The goal here is to find, among 9 crystals that contain germanium, one with a cohesive energy of 5.1 eV/atom, within 0.1 eV/atom. Candidates were calculated one after another with r2SCAN in VASP 6.6.1. The crystal structures were relaxed beforehand with HSE06, a different method from the one used for the values here.

The mean atomic mass of every candidate is already known and is listed below.

```
candidate  structure  mean atomic mass (u)
SiGe        wurtzite                    50
GeSnC2         P-4m2                    54
MgGeS3           R-3                    39
BeGeN2         I-42d                    27
Si6GeC5         P31m                    25
MgGeN2          R-3m                    31
MgGeO3           R-3                    29
ZnGeP2         P-4m2                    50
GeSiC2         P-4m2                    31
```

For crystals that contain germanium, previous calculations suggest a simple rule: where the mean atomic mass is higher, the cohesive energy is mostly lower. The next candidate is picked accordingly.

The search begins with ZnGeP2, which gives 3.3 eV/atom.

That is too low, so a crystal with a lower mean atomic mass comes next: BeGeN2, with a mean atomic mass of 27 u. It gives 5.1 eV/atom.

So this is the crystal we were after, and no further candidates need checking.